The goal is an ionisation energy of 4.479 eV, within 0.100 eV, among 15 films that contain sulfur. The candidates are calculated one by one with r2SCAN in VASP. The crystal structures used here had been relaxed beforehand with PBE.

Below is the band gap of every candidate as obtained in earlier calculations.

```
candidate	crystal structure	film	band gap (eV)
GeSnTeS(010)	Cm	8.4 Å	1.01
Si4SO7(110)	–	12 Å, S at the surface	3.56
Pb3TeSeS(11-20)	P3m1	6.6 Å	0.86
Cd3TeSeS(100)	Imm2	4.4 Å	1.97
ZnCdSeS(11-20)	P3m1	8.2 Å	2.25
SnPb2S3(110)	I4/mmm	11.9 Å	1.42
Pb2SeS(110)	P4/mmm	12.2 Å	1.47
AuPS4(100)	I-4	9.8 Å	0.81
SnPb2SeS2(010)	Cm	8.5 Å	1.32
SnPbSeS(11-20)	R3m	6.4 Å	0.55
Ge3TeSeS(010)	Cm	10.0 Å	0.86
Be3Se2S(11-20)	–	11 Å, S at the surface	3.60
MgZn4S5(11-20)	–	8 Å, S at the surface	3.17
Cd2HgSeS2(11-20)	P3m1	8.5 Å	1.50
Si2SO3(0001)	–	7 Å, S at the surface	3.30
```

Among films that contain sulfur, a larger band gap has mostly gone together with a higher ionisation energy in earlier results. We use this to choose the next candidate.

Starting with Si4SO7(110), the ionisation energy is 7.416 eV. The target lies below this value. The next crystal should have a smaller band gap, and SnPbSeS(11-20), at 0.55 eV, is chosen. Its result is 4.455 eV. Since the result agrees with the target value, 4.479 eV, within the tolerance, this is the crystal we wanted.